This section records a search among 14 crystals of space group P6_3/mmc for one with an elastic constant C13 of 93 GPa, within 5 GPa. Each candidate was calculated in turn with SevenNet-0 in SevenNet.

The following table shows, for every candidate, the volume per atom known from earlier calculations.

| candidate | volume per atom (Å³) |
|---|---|
| TiW3C2 | 12.8 |
| Ti2GaCo3 | 12.9 |
| MnHI | 25.7 |
| V2Mo | 14.2 |
| Zr2TiC | 17.4 |
| NaAgSn | 22.4 |
| InCuSe2 | 27.2 |
| AlAuSe2 | 24.0 |
| AlInTe3 | 32.4 |
| LaCuO2 | 18.3 |
| AlInSe3 | 25.0 |
| Zn2In2O5 | 13.5 |
| Ta6In5 | 20.5 |
| Ag2AuSn3 | 23.8 |

I relied on a trend seen in earlier results for crystals of space group P6_3/mmc: where the volume per atom is larger, the elastic constant C13 mostly falls. I started with Ag2AuSn3, which gives 62 GPa. The result lies below the target, so the next candidate was Ta6In5, with a smaller volume per atom of 20.5 Å³. Its result is 94 GPa. This crystal meets the target of 93 GPa, and I ended the search here.